# Finding the biaxial strain in the (0001) plane at which Al2SbP (R3m) has the required volume per atom

This section looks for the biaxial strain in the (0001) plane at which the volume per atom of Al2SbP (R3m) is 24.76 Å³, within 0.07 Å³. All runs use PBEsol in GPAW. Calculations can be carried out only at the following settings: -2, -1, 0, +1 and +2 %.

Starting at 0 %, the result is 24.55 Å³.

It is known that stretching a crystal usually gives it more volume. With the current value too low, the search moves to +2 %, and the run returns 25.28 Å³.

Using a straight line through the last two runs, the estimate is about +0.6 %. The nearest setting, +1 %, yields 24.92 Å³.

No setting meets the tolerance. The target of 24.76 Å³ lies between the results for 0 % and +1 %, which are neighbouring settings, but neither result is close enough. The closest is +1 %, with 24.92 Å³. A straight line between the two results reaches the target at about +0.6 %.